Finding a target density of states near the Fermi level among films that contain tungsten

This entry searches 12 films that contain tungsten for a density of states near the Fermi level of 0.45 states/eV per atom, within 0.02 states/eV per atom. Each candidate is calculated in turn with PBEsol in the unnamed code.

The mean nearest-neighbour distances of the candidates come from earlier calculations. They are as follows.

```
candidate           crystal structure                    film  mean nearest-neighbour distance (Å)
W6Mo(110)                        C2/m                   4.3 Å                                 2.49
TiWPC(11-20)                      R3m                   6.3 Å                                 2.16
NbWSi2C4(11-20)                  P3m1                   4.7 Å                                 1.89
W2B(101)                       I4/mcm                   3.6 Å                                 2.16
MnW(010)                         Cmm2                   8.5 Å                                 2.50
W3Si5Ge(010)                     Fmm2                   6.8 Å                                 2.52
Zr2WSi2(100)                   P4/mbm                  10.0 Å                                 2.57
TaNbVWO8(010)                    Imm2                  10.2 Å                                 1.92
Ta3WMo2(110)                   P4/mmm                   9.0 Å                                 2.71
Ti3Nb2W5C10(11-20)                  –  8 Å, Nb at the surface                                 2.09
Al4CuW(110)                      Cmme                   6.7 Å                                 2.53
Ta2WMoN4(010)                      Cm                   7.6 Å                                 1.99
```

For films that contain tungsten, the mean nearest-neighbour distance and the density of states near the Fermi level mostly rise together. Earlier results show this. The choice of the next candidate follows it.

First candidate: W6Mo(110), with a density of states near the Fermi level of 0.96 states/eV per atom.

This is too high. A crystal with a smaller mean nearest-neighbour distance is next: NbWSi2C4(11-20), with 1.89 Å. It gives 0.26 states/eV per atom.

Linear estimate from the last two results: mean nearest-neighbour distance of about 2.05 Å. Nearest remaining candidate: Ti3Nb2W5C10(11-20), at 2.09 Å. Result: 0.56 states/eV per atom.

A linear estimate from the last two results gives a mean nearest-neighbour distance of about 2.02 Å. The closest remaining candidate is Ta2WMoN4(010), at 1.99 Å. The result is 0.45 states/eV per atom.

The crystal meets the target. No further candidates are needed.